**Searching among crystals of space group P3m1 that contain arsenic for a chosen maximum zone-centre phonon frequency without LO shift**

We look for a crystal with a maximum zone-centre phonon frequency without LO shift of 251 cm⁻¹, within 6 cm⁻¹, among 12 crystals of space group P3m1 that contain arsenic. Each candidate is calculated separately with PBE+D3(BJ), using VASP 6.6.1. The mean nearest-neighbour distance of each candidate is already known from earlier calculations and is listed in the table below.

```
candidate  mean nearest-neighbour distance (Å)
CuAsPCl                                 2.4607
ZnHgAsI                                 2.6128
AlTlAsP                                 2.4895
ZrAsBr                                  2.6856
Zn2AsBr                                 2.4366
Zn2AsI                                  2.4855
RhAsI                                   2.5473
In2SbAs                                 2.6994
Ga2SbAs                                 2.5151
AlBiAsP                                 2.5069
ZnCdAsI                                 2.5978
MgZnAsI                                 2.5570
```

The search is guided by a trend seen in earlier results for crystals of space group P3m1 that contain arsenic, where a larger mean nearest-neighbour distance mostly comes with a lower maximum zone-centre phonon frequency without LO shift. The search starts with CuAsPCl. Its calculated maximum zone-centre phonon frequency without LO shift is 362 cm⁻¹. As the result exceeds the target, we turn to a crystal with a larger mean nearest-neighbour distance, namely ZnCdAsI (2.5978 Å), which yields 248 cm⁻¹. This is the crystal the search was looking for, so no further candidates need to be checked.